Goal: find the biaxial strain in the (001) plane at which the density of BaZrO3 (cubic perovskite) reaches 6.14 g/cm³, within 0.01 g/cm³. Calculations with rigid-ion Morse in LAMMPS 22 Jul 2025 are used to answer this. Runs can be done at -1.5, -0.75, 0, +0.75 and +1.5 % only.

Run 1, at 0 %, comes out at 6.21 g/cm³. Because stretching a crystal usually lowers its density, a value that is too high means stepping toward +1.5 %. Result: 6.07 g/cm³.

A straight line through the last two runs reaches the target near +0.75 %. The nearest available setting is +0.75 %, which gives 6.14 g/cm³. That is within tolerance, so the search stops here.